# Locating a specified effective electron mass among crystals of space group Pmm2

The search covers 11 crystals of space group Pmm2. Target: an effective electron mass of 0.29 mₑ, tolerance 0.03 mₑ. Each candidate is calculated separately with PBEsol in the unnamed plane-wave code.

Band gap for each candidate, from earlier calculations:

| candidate | band gap (eV) |
|---|---|
| K2NbSbO6 | 0.7 |
| CsRbPb2IBr2Cl3 | 1.6 |
| BaSrHfPbO6 | 1.8 |
| BaZr2SnO6 | 2.8 |
| Sr2LaTaO6 | 2.4 |
| BaSrZrTiO6 | 2.4 |
| LaNbPb2S2O4 | 1.3 |
| TaPb2BiO6 | 1.4 |
| Mg2TiSnO6 | 2.3 |
| BaZr2PbO6 | 3.4 |
| BaZr2GeO6 | 3.1 |

Guide for crystals of space group Pmm2: a larger band gap mostly means a larger effective electron mass, according to earlier results. Starting with Sr2LaTaO6, the calculated effective electron mass is 0.51 mₑ. The last value is too high. Moving to a smaller band gap, the next candidate is BaSrHfPbO6, with 1.8 eV. It gives 0.29 mₑ. This is the crystal sought, and the search ends.